Which biaxial strain in the (001) plane brings WSeS (Pm) to the wanted density

At which biaxial strain in the (001) plane does WSeS (Pm) reach a density of 9.11 g/cm³, within 0.03 g/cm³? I worked this out with PBE+D3(BJ) calculations in the unnamed plane-wave code. For the setting itself, the options are limited to -3.6, -2.4, -1.2 and 0 %.

Starting at 0 %, the calculation gave 8.75 g/cm³. With the current value too low, and given that stretching a crystal usually lowers its density, the sensible next step was -2.4 %. It produced 9.10 g/cm³. Since that falls inside the tolerance, no further runs were needed. In total it took two runs.